## Matching a required ionisation energy within a set of films with (100) faces

We are looking for an ionisation energy of 7.134 eV, within 0.100 eV, among 11 films with (100) faces. The ionisation energy is calculated for one crystal at a time, with r2SCAN in VASP 6.6.1. Before these calculations, the crystal structures had been relaxed with LDA. From earlier calculations we already know the band gap of every candidate:

```
candidate     crystal structure              film  band gap (eV)
ZrO2(100)                Pca2_1             7.8 Å           4.07
Mg2ZnO3(100)             P2_1/m             5.1 Å           1.42
TiSnO4(100)               I-4m2             5.7 Å           2.54
Al3As2P(100)              I-4m2             7.9 Å           1.48
GaTlSe2(100)             I4/mcm            15.6 Å           0.84
SiSn(100)                  Pmma  16.6 Å, H-capped           0.82
Ga2S3(100)                 Imm2            12.6 Å           2.28
GaInSb2(100)             Pmn2_1             8.8 Å           1.21
YSc5N6(100)                C2/m             9.6 Å           0.59
Bi2Se3(100)                Pnma            17.5 Å           1.17
SnO2(100)              I4_1/amd             8.0 Å           2.12
```

This trend holds for films with (100) faces in earlier results: a larger band gap mostly comes with a higher ionisation energy. It helps us decide which candidate to try. Our first calculation is for GaTlSe2(100), and it gives an ionisation energy of 5.674 eV. This is too low, so a crystal with a larger band gap is chosen next: SnO2(100), with a band gap of 2.12 eV. It gives 7.127 eV. This crystal meets the target, and we have found it after two runs.